Thickness of a film with (110) faces and the minimum direct gap of GaSb (zinc blende)

At which thickness of a film with (110) faces does the minimum direct gap of GaSb (zinc blende) reach 0.34 eV, within 0.05 eV? This is answered by calculations with rev-vdW-DF2 in CP2K. The structures were not relaxed with the method used here but were obtained earlier with PBE. The admissible settings are 4.4, 8.8, 13.2 and 17.6 Å, and no values between them are computed.

Starting at 8.8 Å, the calculation gives 0.79 eV. The value is too high. To learn which way it moves, a second run is made at 4.4 Å, and the result is 1.27 eV.

The step was in the wrong direction. We go to the other side, to 13.2 Å, and obtain 0.48 eV. The change was in the right direction but too small. Going on to 17.6 Å gives 0.33 eV. Since this value is within the tolerance, no further run is needed. In total, the search took four runs.

The table that follows summarizes every run above, ordered as performed.

| thickness (Å) | minimum direct gap (eV) |
|---|---|
| 8.8 | 0.79 |
| 4.4 | 1.27 |
| 13.2 | 0.48 |
| 17.6 | 0.33 |